Finding a crystal with a given longitudinal speed of sound among crystals that contain niobium

Our task is to find a crystal. It should have a longitudinal speed of sound of 5.937 km/s, within 0.100 km/s. The candidates are 12 crystals that contain niobium, and we calculate them one by one with r2SCAN in the unnamed code. Here are the candidates with their mean atomic mass. These values are known in advance.

```json
[
  {"candidate": "NbN (rock salt)", "mean atomic mass (u)": 53},
  {"candidate": "LuNbGe2O8 (I-4m2)", "mean atomic mass (u)": 45},
  {"candidate": "HfNbN (P3m1)", "mean atomic mass (u)": 95},
  {"candidate": "Nb3Bi (Pm-3n)", "mean atomic mass (u)": 122},
  {"candidate": "TaNb2 (cubic Laves)", "mean atomic mass (u)": 122},
  {"candidate": "Nb2AsP (P-6m2)", "mean atomic mass (u)": 73},
  {"candidate": "LaNbO4 (C2/c)", "mean atomic mass (u)": 49},
  {"candidate": "ZrTi2NbN4 (P4mm)", "mean atomic mass (u)": 42},
  {"candidate": "Nb2VNi (Ama2)", "mean atomic mass (u)": 74},
  {"candidate": "Ta4NbP5 (P-6m2)", "mean atomic mass (u)": 97},
  {"candidate": "Ta2NbC3 (P-3m1)", "mean atomic mass (u)": 82},
  {"candidate": "NbVO4 (Pmn2_1)", "mean atomic mass (u)": 35}
]
```

The mean atomic mass is a good guide here. For crystals that contain niobium, earlier results show that a higher mean atomic mass mostly means a lower longitudinal speed of sound. We choose candidates with this in mind.

Let us begin with LaNbO4. Its longitudinal speed of sound is 5.116 km/s.

This falls short of the target. Next we look for a lower mean atomic mass. We take NbVO4, whose mean atomic mass is 35 u. It yields 5.972 km/s.

That is a match. The crystal meets the target of 5.937 km/s, and the search ends after two runs.